For Si7Sn (P3m1), the biaxial strain in the (0001) plane is varied until the density is 3.03 g/cm³ within 0.01 g/cm³. All runs use PBEsol in GPAW. No settings other than -1, 0, +1 and +2 % are available for runs.

The search starts at +2 %, with a result of 2.93 g/cm³. The current value is too low. It is known that stretching a crystal usually lowers its density. The next setting is therefore +1 %, giving 2.98 g/cm³.

A linear estimate through the last two results gives about 0.0 %. Nearest available is 0 %: 3.03 g/cm³. That is close enough to the target, so the search stops here.

The runs, in the order in which they were carried out, are as follows.

| strain (%) | density (g/cm³) |
|---|---|
| 2 | 2.93 |
| 1 | 2.98 |
| 0 | 3.03 |